For TiSiGe (Fdd2), we looked for the share of Ge replaced by Al at which the density was 4.6 g/cm³, give or take 0.1 g/cm³. We ran PET-OMat-S in UPET 0.3.1 at one setting after another. We could only run calculations at 0, 25, 50, 75 and 100 %, so we limited the search to these settings.

The first run, at 0 %, gave 5.4 g/cm³. We had started at one end of the range, and the result there was already too high. Because no setting lay further out on that side, the search could only continue in the other direction. The next run used 50 % and returned 4.6 g/cm³. That result fell within the tolerance of the target, and we ended the search after two runs.